The mean nearest-neighbour distance of TiTaNb2N4 (P3m1) should come to 2.163 Å, within 0.003 Å. The question is which biaxial strain in the (0001) plane achieves this, and r2SCAN calculations in the unnamed plane-wave code settle it. Runs were possible at a fixed set of values, namely -3, -1.5, 0, +1.5 and +3 %.

At 0 %, the first calculation yields 2.178 Å. So far the value is too high. Physics tells us that stretching a crystal usually moves its atoms apart. That points the search toward -1.5 %. The run there gives 2.164 Å. This result is close enough to the target of 2.163 Å. The search is over after two runs.